A target density of states near the Fermi level among crystals of space group P-3m1

Among 9 crystals of space group P-3m1, we look for one with a density of states near the Fermi level of 0.9 states/eV per atom ± 0.1 states/eV per atom. Candidates are calculated one by one with r2SCAN in the unnamed plane-wave code.

Already known for every candidate is its mean atomic mass:

```
candidate	mean atomic mass (u)
Ti3MoGe2	64.1
Sc2TiN3	30.0
Ti3CN2	30.6
Hf3CN2	95.9
IrRu	146.6
Ti3Cu2Mo	61.1
Zr3CN2	52.3
Sc2ZrN3	37.2
Sc2HfN3	51.7
```

In earlier results for crystals of space group P-3m1, mean atomic masses and densities of states near the Fermi level mostly rise together. A higher mean atomic mass thus suggests a higher density of states near the Fermi level.

The first candidate is Zr3CN2. Its density of states near the Fermi level comes out as 0.3 states/eV per atom.

Too low, so next a crystal with a higher mean atomic mass: Hf3CN2, at 95.9 u. It gives 0.3 states/eV per atom.

The result is below the target. A higher mean atomic mass is needed, so IrRu (146.6 u) comes next and gives 0.9 states/eV per atom.

This matches the target of 0.9 states/eV per atom, so this crystal is the one sought. The search ends after three runs.